## Tuning the effective electron mass of Sc4InB2N7 (Cm) by biaxial strain in the (001) plane

For Sc4InB2N7 (Cm), the effective electron mass should reach 0.635 mₑ, give or take 0.007 mₑ. The setting varied is the biaxial strain in the (001) plane, and each run uses PBE in VASP. Runs are available only at the following settings: -1, -0.5, 0, +0.5 and +1 %.

The first run, at 0 %, gives 0.657 mₑ.
That is too high. One run does not show which way to go, so a second run follows at -1 %. It gives 0.601 mₑ.
Drawing a straight line through the last two results puts the target near -0.39 %. The closest setting on offer is -0.5 %, and it gives 0.632 mₑ.
That is within the tolerance of the target, so the search ends after three runs in total.

The table below lists all of these runs in the order in which they were made.

| strain (%) | electron mass (mₑ) |
|---|---|
| 0 | 0.657 |
| -1 | 0.601 |
| -0.5 | 0.632 |